The aim is to find, among 9 films that contain copper, one whose band gap is 1.69 eV to within 0.07 eV. Each candidate is calculated in turn with r2SCAN+D3(BJ), using the unnamed code.

From earlier calculations, the mean nearest-neighbour distance is already known for every candidate:

```json
[
  {"candidate": "TiAlCu2(110)", "crystal structure": "Heusler", "film": "6.3 Å", "mean nearest-neighbour distance (Å)": 2.55},
  {"candidate": "ScGaCu2O4(11-20)", "crystal structure": "P-3m1", "film": "7.7 Å", "mean nearest-neighbour distance (Å)": 1.87},
  {"candidate": "AlCuO2(10-10)", "crystal structure": "P6_3/mmc", "film": "7.4 Å", "mean nearest-neighbour distance (Å)": 1.84},
  {"candidate": "ScCuSi(10-10)", "crystal structure": "–", "film": "11 Å, Sc at the surface", "mean nearest-neighbour distance (Å)": 2.53},
  {"candidate": "ScInCu2O4(11-20)", "crystal structure": "P-3m1", "film": "6.5 Å", "mean nearest-neighbour distance (Å)": 1.87},
  {"candidate": "LiSc2Cu3Si3(10-10)", "crystal structure": "–", "film": "11 Å, Li at the surface", "mean nearest-neighbour distance (Å)": 2.51},
  {"candidate": "Sr2Cu3O5(100)", "crystal structure": "Cmmm", "film": "5.8 Å", "mean nearest-neighbour distance (Å)": 2.00},
  {"candidate": "LiCuS(11-20)", "crystal structure": "P6_3/mmc", "film": "9.7 Å", "mean nearest-neighbour distance (Å)": 2.29},
  {"candidate": "InCuSe2(110)", "crystal structure": "I-42d", "film": "10.2 Å", "mean nearest-neighbour distance (Å)": 2.42}
]
```

Past results for films that contain copper point the way: a larger mean nearest-neighbour distance has mostly come with a smaller band gap, and the choice follows from that.

We start with Sr2Cu3O5(100), which gives a band gap of 0.00 eV. Too low a value calls for a smaller mean nearest-neighbour distance. The candidate AlCuO2(10-10), with 1.84 Å, is calculated next and gives 1.68 eV. With that, the crystal we were after is found, after two runs.